Finding the biaxial strain in the (001) plane at which MgZnS2 (Cm) reaches a target density

We determine at what biaxial strain in the (001) plane the density of MgZnS2 (Cm) comes to 2.95 g/cm³ within a tolerance of 0.01 g/cm³. The calculations are carried out with MACE-MPA-0 in MACE. The setup permits computations at -1.2, 0, +1.2 and +2.4 %, and no further settings are included in the series.

We begin at +2.4 %, where the calculation yields 2.87 g/cm³. As the current result is too low and stretching a crystal usually lowers its density, the search continues on the side this indicates, with +1.2 %. That run gives 2.91 g/cm³. A linear estimate based on the two latest runs puts the target near 0.0 %. Running at 0 %, the nearest available setting, we obtain 2.95 g/cm³. Since this falls inside the tolerance, the search ends, after three runs in total.